The search described below seeks the pressure at which ZnBeS2 (P-4m2) has a band gap of 2.780 eV, within 0.008 eV, with every run done with PBEsol+D3(BJ) in VASP. Runs are available at 0, 1.5, 3 and 6 GPa and at no other settings, which means the setting in question can only be one of these.

The initial run is made at 0 GPa and gives 2.868 eV.
The first run sat at one end of the available settings, and its value came out too high. That left settings on one side only, so the search moved to 3 GPa, which gave 2.782 eV.
Since the value is within the tolerance, the search ends at this run, having used two runs in total.